Search over biaxial strain in the (001) plane for a target mean nearest-neighbour distance of ZrO2 (Pca2_1)

At which biaxial strain in the (001) plane does the mean nearest-neighbour distance of ZrO2 (Pca2_1) reach 2.092 Å, within 0.001 Å? Calculations with rigid-ion Morse in LAMMPS 22 Jul 2025 are used to find it. Only the settings -1.5, -1, -0.5 and 0 % are available for runs.

Starting at 0 % gives 2.107 Å. Because stretching a crystal usually moves its atoms apart, a value that is too high calls for a move toward -0.5 %. That run gives 2.102 Å. A straight line through the last two runs reaches the target at about -1.50 %. The nearest available setting is -1.5 %, which gives 2.092 Å. This matches the target within tolerance. Three runs in total.